The task here is to find the biaxial strain in the (0001) plane at which InMo3Se3 (P6_3/m) has a density of 7.29 g/cm³, allowing 0.02 g/cm³ either way. The calculations use PBEsol in GPAW. I can only run the calculation at the following settings: -3, -2, -1 and 0 %.

My first run is at −2 %. The result is 7.42 g/cm³.

My result is too high at this point. Since stretching a crystal usually lowers its density, the next setting should be 0 %. It gives 7.16 g/cm³.

From the last two runs, a straight line suggests about −1.0 %. I take −1 %, the nearest available setting, which gives 7.29 g/cm³.

This is within the tolerance, so the search ends here.